Using LDA in GPAW, we search for the pressure at which the minimum direct gap of LiGaTe2 (I-42d) comes to 1.90 eV, allowing a deviation of 0.01 eV. We can run the calculation only at 0, 0.5, 1 and 2 GPa.

A first calculation at 0 GPa returns 1.81 eV. An extreme setting starts the search, and its result falls short of the target. This leaves candidates on one side only. Among them, 1 GPa comes next and gives 1.90 eV. This meets the target 1.90 eV within the tolerance and ends the search after two runs.